# Selection of a crystal by density from crystals of space group P4/mmm

The question is which of 14 crystals of space group P4/mmm has a density of 7.88 g/cm³, within 0.40 g/cm³. The density is calculated with PBEsol in VASP 6.6.1, one candidate at a time.

The candidates are listed below together with their known mean atomic masses.

| candidate | mean atomic mass (u) |
|---|---|
| CdPb | 159.8 |
| ZnAg2Pt | 119.1 |
| NiPt2Sn | 141.9 |
| CsKH2 | 43.5 |
| La2ZrNiO6 | 52.4 |
| Ta2PtW | 185.2 |
| Ti2CN | 30.4 |
| Sr2Mn2O5 | 40.6 |
| Ba2ZrPbO6 | 66.9 |
| FeNiPd2 | 81.8 |
| Ba3HfPb2O9 | 76.6 |
| Mn3Zn4Cr | 59.8 |
| LuTiH4 | 37.8 |
| BeFeCo2 | 45.7 |

Earlier results for crystals of space group P4/mmm show that those with a higher mean atomic mass mostly have a higher density, and this trend guided the choice.

Starting with FeNiPd2, the calculation gives a density of 10.50 g/cm³. This is too high, so a crystal with a lower mean atomic mass is taken next: La2ZrNiO6, with a mean atomic mass of 52.4 u. It gives 6.84 g/cm³. According to a linear estimate, the target corresponds to a mean atomic mass of about 60.8 u. The candidate closest to this among those left is Mn3Zn4Cr (59.8 u), with a result of 7.67 g/cm³. Its result meets the target of 7.88 g/cm³ within the tolerance, which identifies it as the crystal sought.